# Searching among crystals that contain gold for a chosen maximum zone-centre phonon frequency without LO shift

Which of 13 crystals that contain gold has a maximum zone-centre phonon frequency without LO shift of 281 cm⁻¹, within 10 cm⁻¹? The maximum zone-centre phonon frequency without LO shift is calculated with PBEsol in SIESTA, one candidate at a time.

For each candidate, the mean atomic mass is available in advance, as shown here.

```
candidate,structure,mean atomic mass (u)
CaAuBi,half-Heusler,148.7
LuAuO2,P6_3/mmc,101.0
AuAsPI,Pmm2,107.4
NbAu3,P4/mmm,171.0
AlAuSe2,I-42d,95.5
ScAuSn,half-Heusler,120.2
AuSb2,fluorite,146.8
AlInAu6,P4/mmm,165.5
AlAuS2,I-42d,72.0
AuRh3,Cu3Au type,126.4
Ga2Au,antifluorite,112.1
LuAuSn,half-Heusler,163.5
TlAuTe2,I-4m2,164.1
```

Among crystals that contain gold, previous calculations indicate that a higher mean atomic mass usually goes with a lower maximum zone-centre phonon frequency without LO shift. This trend informs which candidate to examine next.

Calculated first, LuAuSn has a maximum zone-centre phonon frequency without LO shift of 153 cm⁻¹.

The last result lies below the target, which points to a crystal with a lower mean atomic mass. AuSb2, at 146.8 u, produces 111 cm⁻¹.

The result for AuSb2 moved away from the target, against the rule of thumb, so the mean atomic mass is evidently not all that counts. The search continues. Since the value is too low, the next candidate should have a lower mean atomic mass. Ga2Au, with 112.1 u, gives 148 cm⁻¹.

Too low, then. Moving to a lower mean atomic mass leads to AlAuSe2 (95.5 u), for which the calculation returns 349 cm⁻¹.

The target should lie near a mean atomic mass of 101.1 u, by a straight line through the last two results. LuAuO2 has 101.0 u, the nearest value left. The calculation gives 685 cm⁻¹.

The outcome for LuAuO2 runs against the rule of thumb and takes the value away from the target. Other factors besides the mean atomic mass must play a part, and the search continues. With the value above the target, AuAsPI is chosen for its higher mean atomic mass of 107.4 u. Its result is 282 cm⁻¹.

This crystal is therefore the one sought, and the search ends here.